Target: a minimum direct gap of 2.6 eV, within 0.2 eV. Candidates: 11 crystals that contain silicon. Method: r2SCAN in GPAW, one calculation per candidate.

Earlier calculations already give the mean nearest-neighbour distance of each candidate:

```
candidate  structure  mean nearest-neighbour distance (Å)
SiGeO4            C2                                 1.68
SiO2          P6_222                                 1.62
HfSiGeO6          P2                                 1.70
SiGe5          I-4m2                                 2.43
SiO2            Ama2                                 1.62
Si5Ge5Sn2         Cm                                 2.45
SiGe3         P2_1/m                                 2.42
Ti5SiN8        F-43m                                 1.91
SiGe            C2/c                                 2.38
Si10GeSn5         P2                                 2.46
Si3Ge4Sn          Cm                                 2.43
```

For crystals that contain silicon, earlier data suggest the mean nearest-neighbour distance and the minimum direct gap mostly move in opposite directions: a larger mean nearest-neighbour distance usually means a smaller minimum direct gap. This steers the search.

1. The first candidate is Si10GeSn5, with a minimum direct gap of 0.2 eV.
2. Too low, so the next pick has a smaller mean nearest-neighbour distance. That is Ti5SiN8, at 1.91 Å, and it comes out at 0.7 eV.
3. That is too low, so a crystal with a smaller mean nearest-neighbour distance is next: SiO2 (Ama2), whose mean nearest-neighbour distance is 1.62 Å. It gives 6.4 eV.
4. The result is above the target. Moving to a larger mean nearest-neighbour distance, we try HfSiGeO6 (1.70 Å), which gives 5.2 eV.

The search ends without a match. Based on the results so far and the rule guiding the search, the wanted crystal should have a mean nearest-neighbour distance between 1.70 Å and 1.91 Å, but none of the untried candidates falls in that range. The closest result was Ti5SiN8's, at 0.7 eV. This took four runs in total.